The aim is to find the biaxial strain in the (001) plane at which the minimum optical phonon frequency of AlInPt (half-Heusler) reaches 155 cm⁻¹, within 1 cm⁻¹. Calculations with PET-OMat-S in UPET answer this. Runs were possible only at the settings 0, +1.2, +2.4 and +3.6 %.

At +2.4 %, the calculation yields 145 cm⁻¹.

The target is higher than this. A second point at 0 % is taken to find the direction. It returns 154 cm⁻¹.

This value meets the target of 155 cm⁻¹ within the tolerance. The search is complete.